**Which pressure gives SeSI4 (Cmmm) the wanted mean nearest-neighbour distance**

The question here is which pressure brings the mean nearest-neighbour distance of SeSI4 (Cmmm) to 2.7649 Å, within 0.0008 Å. I ran rev-vdW-DF2 in VASP 6.6.1 to find it. The available runs cover 0, 0.5, 1 and 2 GPa and nothing in between.

The first run, at 0 GPa, gives 2.7735 Å. With the value too high, I used what is known from physics: pressure usually brings the atoms closer together. That pointed me to 0.5 GPa, and the run gave 2.7689 Å. Drawing a straight line through the last two results puts the target at about 0.93 GPa. At 1 GPa, the nearest setting I can use, the result is 2.7650 Å. This lies close enough to the target of 2.7649 Å, and I stopped after three runs.